Screening crystals of space group P6_3/mmc for a set band gap

The task: find, among 12 crystals of space group P6_3/mmc, a crystal whose band gap comes within 0.100 eV of 2.703 eV. VASP 6.6.1 computes one candidate after the other with HSE06. The structures come from an earlier relaxation with PBEsol.

Below, each candidate appears with its known mean atomic mass.

```
candidate  mean atomic mass (u)
RuGe                         87
BaTiO3                       47
ZnS                          49
Ba3AgN                      107
KLiTe2                       75
ScAl3C3                      23
InTe                        121
NaAuTe                      116
LiNbS2                       41
Cs3CuO                       96
Li2MgPb                      61
LiH                           4
```

Earlier results for crystals of space group P6_3/mmc show that those with a higher mean atomic mass mostly have a smaller band gap. This trend guides the choice of candidates.

ScAl3C3 goes first, with a band gap of 0.727 eV.

To raise the value, we try LiH, with a mean atomic mass of 4 u, which is lower. It returns 2.766 eV.

With that, the search finds its crystal and ends.